The task is to find the strain along [11-20] under uniaxial stress at which Ga2O3 (R-3c) has a uniaxial stress of 6.308 GPa, to within 0.700 GPa, using calculations with PET-OMAD-S in UPET 0.3.1. You are limited to the settings -2.4, -1.2, +1.2 and +2.4 %, and no runs can be made at values in between.

Our first run is at +1.2 %, and it comes out at 3.274 GPa. Since the value is too low and more stretching needs more tensile stress, there is no need to test settings on the other side. The next run, at +2.4 %, produces 6.509 GPa. The result is within the accepted tolerance, so we can stop. Interpolated between the runs, the setting for exactly 6.308 GPa comes out at around +2.33 %.